At which share of Cu replaced by Au does Cu2AgSn (Heusler) have a density of 12.7 g/cm³? A deviation of up to 0.2 g/cm³ is accepted. The search uses PBEsol calculations run in VASP. Only the settings 0, 12.5, 50, 75 and 100 % are available for runs.

Run 1: 12.5 %. Result: 10.2 g/cm³. The value falls short of the target. One result does not fix the direction. A second run at 50 % yields 11.8 g/cm³. The last two results define a straight line. It meets the target near 71 %. The next run is at 75 %, the nearest available setting, and gives 12.8 g/cm³. This value is within the tolerance around the target of 12.7 g/cm³. The search is complete after three runs.